The mean nearest-neighbour distance should be 2.1757 Å, within 0.0300 Å. Candidates: 12 crystals that contain tungsten, calculated in turn with PBEsol in VASP. Each candidate's mean atomic mass is known in advance, as follows:

| candidate | structure | mean atomic mass (u) |
|---|---|---|
| VWSi2Ge2 | P4/mmm | 72.7 |
| W2SiN | P4/mmm | 102.4 |
| W6Mo | Fmmm | 171.3 |
| BaWO4 | Cmcm | 64.2 |
| Ta3Al2W3 | R32 | 143.5 |
| TaWCN | P31m | 97.7 |
| HfW3O8 | P2/m | 71.5 |
| RbW | CsCl type | 134.7 |
| Sr2CrWO6 | Fm-3m | 50.7 |
| WMo3C4 | Imm2 | 65.0 |
| WMoO5 | Cmcm | 51.4 |
| Nb3Pt4WSi4 | Pm | 112.9 |

Among crystals that contain tungsten, a higher mean atomic mass has mostly gone with a larger mean nearest-neighbour distance in earlier results. The search uses this to pick candidates. The first candidate is W2SiN. Its mean nearest-neighbour distance comes out as 2.3356 Å. Too high. TaWCN, whose mean atomic mass is 97.7 u, is lower in mean atomic mass and gives 2.1889 Å. This crystal matches the target within the tolerance, which ends the search after two runs.